**Choice of a crystal with a prescribed formation energy from crystals that contain niobium**

The question here is which of 10 crystals that contain niobium has a formation energy of -0.397 eV/atom, within 0.090 eV/atom. I calculated the formation energy for one candidate at a time with PBE in GPAW. The mean atomic mass of each candidate is already known and is listed below.

| candidate | structure | mean atomic mass (u) |
|---|---|---|
| Ta3Nb | Cmmm | 158.94 |
| NbW7 | C2/m | 172.47 |
| TiNbGe4 | F222 | 71.88 |
| Nb4CoSi | P4/mcc | 76.44 |
| Ti3Nb | Cu3Au type | 59.13 |
| Nb2WCN2 | Immm | 68.28 |
| TaNbS5 | Pmm2 | 62.02 |
| YNbSi2O8 | I-4 | 30.50 |
| NbWO5 | I4mm | 50.96 |
| Nb3N5 | Cmcm | 43.59 |

Earlier results for crystals that contain niobium show that those with a higher mean atomic mass mostly have a higher formation energy, and I used this to guide the choice.

A first calculation for Nb2WCN2 gave -0.542 eV/atom. The value was too low. Nb4CoSi has a higher mean atomic mass (76.44 u) and gave -0.377 eV/atom. This crystal is the one that was sought, and the search ended after two runs.